## Finding the pressure that gives SiS2 (I-42d) a chosen effective hole mass

The effective hole mass of SiS2 (I-42d) is to be brought to 1.141 mₑ, within 0.010 mₑ, by choosing the pressure. HSE06 calculations in the unnamed plane-wave code are used. Calculations are available only at 0, 1.5, 3 and 6 GPa.

The first run is made at 6 GPa. The result is 0.946 mₑ.

A result that is too low at an extreme setting leaves settings on one side only. The search therefore continued with 3 GPa. This run gave 0.966 mₑ.

The last run came closer without reaching the target. The search continues to 1.5 GPa. This yields 1.032 mₑ.

A linear estimate from the last two runs puts the target near −1.0 GPa. The closest setting is 0 GPa, which gives 1.144 mₑ.

The result lies within the tolerance. No further runs were needed.

The table below lists all runs described above, in the order in which they were made.

```
pressure (GPa)  hole mass (mₑ)
6                        0.946
3                        0.966
1.5                      1.032
0                        1.144
```